Among 13 crystals that contain indium, we look for one whose formation energy comes to -1.458 eV/atom, with a tolerance of 0.100 eV/atom. We compute the formation energy candidate by candidate, using r2SCAN in VASP. Each candidate's mean nearest-neighbour distance is known from earlier calculations. The values are as follows.

| candidate | mean nearest-neighbour distance (Å) |
|---|---|
| Sc6Al3Ga2InN12 (P-1) | 2.137 |
| Al2InAsP2 (I-4m2) | 2.425 |
| GaInAg2O4 (P2/c) | 2.052 |
| YGaIn2N4 (Pm) | 2.073 |
| AlInO3 (R-3c) | 1.941 |
| In6SbAs5 (P3m1) | 2.657 |
| AlGa4InP6 (P3m1) | 2.379 |
| ScAl2InO6 (R3) | 1.922 |
| In4As2PN (I-4) | 2.359 |
| YAl2In2N5 (I-4m2) | 2.033 |
| Al3In5P8 (C2/m) | 2.566 |
| KInF4 (I-4m2) | 2.109 |
| Al2Ga3InP6 (P3m1) | 2.379 |

Earlier results for crystals that contain indium show that those with a larger mean nearest-neighbour distance mostly have a higher formation energy. I use this to guide the choice. We begin the search with Al3In5P8. Its formation energy comes out as -0.119 eV/atom. With the result above the target, we turn to a smaller mean nearest-neighbour distance. The candidate Sc6Al3Ga2InN12 has a mean nearest-neighbour distance of 2.137 Å and gives -1.417 eV/atom. The search stops here, after two runs, because this crystal meets the target closely enough.